**Finding a crystal with a given bulk modulus among crystals of space group P1**

The goal is a bulk modulus of 139.10 GPa, within 6.00 GPa, among 12 crystals of space group P1. Each candidate is calculated in turn, using PET-OMAD-S in UPET. For each candidate, the mean nearest-neighbour distance from earlier calculations is as follows.

| candidate | mean nearest-neighbour distance (Å) |
|---|---|
| Sc3Al2InN6 | 2.1036 |
| Sr3CaZn2W2O12 | 2.0433 |
| Mg2ZnCdTe4 | 2.7132 |
| AlGa3In8P12 | 2.4378 |
| Al3GaIn8P12 | 2.4390 |
| Mg4ZrSi2SnN8 | 1.9080 |
| ZnHgSnSeS3 | 2.3880 |
| Cu3AgGe2S6 | 2.2540 |
| ZnCd3HgTe5 | 2.7408 |
| B3P2C6N | 1.6363 |
| Cd2SiGeAs3P | 2.3813 |
| AlGa10SbP12 | 2.3652 |

Earlier results for crystals of space group P1 show that those with a larger mean nearest-neighbour distance mostly have a lower bulk modulus. This guides the choice of candidates.

A first run on B3P2C6N yields 283.49 GPa. With the result too high, we turn to Cu3AgGe2S6, which has a larger mean nearest-neighbour distance (2.2540 Å). Result: 77.20 GPa. A linear estimate based on the last two results gives a mean nearest-neighbour distance of about 2.0687 Å. Of the remaining crystals, Sr3CaZn2W2O12 is closest at 2.0433 Å, and its result is 143.20 GPa. This crystal is the one sought, so the search ends after three runs.